**Which of the crystals that contain calcium has the wanted Young's modulus**

The task is to find, among 10 crystals that contain calcium, a crystal with a Young's modulus of 149.88 GPa, to within 4.00 GPa. Each candidate is calculated separately with MACE-MPA-0 in MACE.

The table below lists the formation energy of each candidate from earlier calculations.

```
candidate	structure	formation energy (eV/atom)
CaLa2SnO6	P2_1/c	-3.027
Ca12SiSn3O4	Im-3m	-1.652
SrCa3	Cu3Au type	0.012
CaLaTa2O6	Fm-3m	-2.915
CaLi2Si2O6	R-3	-2.574
Ca2CdHgS4	P3m1	-1.128
Ca8Bi3SbO2	Amm2	-1.578
SrCa2BiP	P4/mmm	-0.905
Ca3Au8	Im-3m	-0.492
Ca2GeO4	P2_1/c	-2.709
```

Within crystals that contain calcium, earlier results show that the Young's modulus is mostly lower when the formation energy is higher. Candidates are chosen with this in mind.

We start with CaLi2Si2O6 and obtain a Young's modulus of 34.09 GPa.

This is too low, so the next candidate has a lower formation energy: CaLa2SnO6, with -3.027 eV/atom. It gives 149.64 GPa.

The search ends with this crystal, which meets the target after two runs.